Which of 13 crystals that contain zinc has a maximum zone-centre phonon frequency without LO shift of 240.98 cm⁻¹, within 20.00 cm⁻¹? We calculated the maximum zone-centre phonon frequency without LO shift for one candidate at a time with PBEsol in GPAW. The mean nearest-neighbour distance of each candidate is already known from earlier calculations:

```
candidate     structure  mean nearest-neighbour distance (Å)
ZnHgS2             P3m1                                 2.38
ZnPbSeS          P4/mmm                                 2.79
ZnCoF4             Cmmm                                 2.01
ZnNi3C            Pm-3m                                 2.02
ZnPd2Bi         Heusler                                 2.82
Zn4TeSe3          P-43m                                 2.47
ZnRh          CsCl type                                 2.58
ZnAgPS4             I-4                                 2.16
Zn4TeS3            P3m1                                 2.35
Zn3SeS2            P3m1                                 2.34
ZnNiSb     half-Heusler                                 2.53
ZnHgTeS            Pmm2                                 2.49
ZnGeN2             P3m1                                 1.88
```

The choice is guided by earlier results for crystals that contain zinc: in these, a larger mean nearest-neighbour distance usually comes with a lower maximum zone-centre phonon frequency without LO shift.

The first candidate is ZnNi3C, with a maximum zone-centre phonon frequency without LO shift of 646.07 cm⁻¹. The value is too high, so the next candidate, ZnRh, has a larger mean nearest-neighbour distance (2.58 Å). It yields 231.70 cm⁻¹. This meets the target of 240.98 cm⁻¹, so it is the crystal in question.